The aim here is to find the biaxial strain in the (0001) plane that gives NaCoO2 (R-3m) an isotopically pure lattice thermal conductivity at 300 K of 33 W/(m K), within 1 W/(m K). I ran the calculations with PBEsol in Quantum ESPRESSO. The available settings are -2, -1, 0, +1 and +2 %. No runs are possible between or beyond these values.

My first run was at 0 %. It gave 36 W/(m K). The value is too high, and one run alone does not show the direction. A second run at +2 % gave 30 W/(m K). A linear estimate from the last two runs points to about +1.0 %. I used +1 %, the closest available setting, and it gave 33 W/(m K). Since this lies within the tolerance, no further runs were needed. The search took three runs in total.